This search looks for the strain along [110] under uniaxial stress giving CoPt3 (Cu3Au type) a transverse strain of 0.5 %, with a tolerance of 0.1 %. Each run is a MACE-MPA-0 calculation in MACE. We can run at -1.5, -0.75, +0.75 and +1.5 % and at no other settings.

We begin at +0.75 %, which gives -0.2 %.

-1.5 % was chosen next because a crystal that is stretched in one direction usually shrinks across it and the last value was too low. It comes out at 0.5 %. That is within the tolerance of the target, so the search stops here after two runs.